This memo reports a search for the biaxial strain in the (100) plane at which Si2GeO6 (C222) has a mean nearest-neighbour distance of 1.642 Å, to within 0.001 Å. All runs use PBEsol in VASP. Only the following settings can be checked: 0, +1.2, +2.4 and +3.6 %.

First, at 0 %: 1.630 Å. The value so far is too low. Since stretching a crystal usually moves its atoms apart, the next run moves to +2.4 %, which gives 1.638 Å.

Drawing a straight line through the last two results puts the target near +3.6 %. At +3.6 %, the nearest setting available, the result is 1.642 Å. Since this is within tolerance, the search ends after three runs.